To find the biaxial strain in the (100) plane giving TaSi3C4 (Cm) a volume per atom of 11.201 Å³ (tolerance 0.010 Å³), a series of PET-OMat-S calculations was carried out in UPET. Runs can be carried out at 0, +0.5, +1 and +1.5 %, and nowhere in between.

The first run, at 0 %, gives 10.950 Å³.

At this stage the result is too low. It is known that stretching a crystal usually gives it more volume, so the search moved to +0.5 %, which gave 11.034 Å³.

A linear estimate from the last two runs puts the target at roughly +1.49 %. The closest setting available is +1.5 %, and it gives 11.205 Å³.

This lies within the tolerance, so the search ends here.